Looking through crystals of space group P6_3/mmc for a suitable maximum zone-centre phonon frequency without LO shift

The task is to find which of 14 crystals of space group P6_3/mmc comes to a maximum zone-centre phonon frequency without LO shift of 181 cm⁻¹, allowing 40 cm⁻¹. The candidates are calculated with r2SCAN+rVV10 in VASP, one at a time. For each candidate, the mean nearest-neighbour distance has been calculated before, and the values are given in the table below.

```
candidate  mean nearest-neighbour distance (Å)
InTe                                    2.8156
GaP                                     2.2388
BP                                      1.8471
MoSe2                                   2.5305
TiS2                                    2.4395
MgAgBO3                                 1.6942
WTe2                                    2.7211
GeC                                     1.8558
CrSe2                                   2.4146
VTe2                                    2.7127
MoTe2                                   2.7241
BAs                                     1.9441
BN                                      1.4441
RbMgBO3                                 1.7432
```

For crystals of space group P6_3/mmc, previous calculations suggest that a larger mean nearest-neighbour distance usually goes together with a smaller value of the maximum zone-centre phonon frequency without LO shift. The search made use of this trend.

1. For the first candidate, VTe2, the calculated maximum zone-centre phonon frequency without LO shift is 292 cm⁻¹.
2. Since the result is above the target, a crystal with a larger mean nearest-neighbour distance is chosen next. This is InTe, whose mean nearest-neighbour distance is 2.8156 Å, and it gives 207 cm⁻¹.

Since this lies within the tolerance, this crystal is the one being searched for.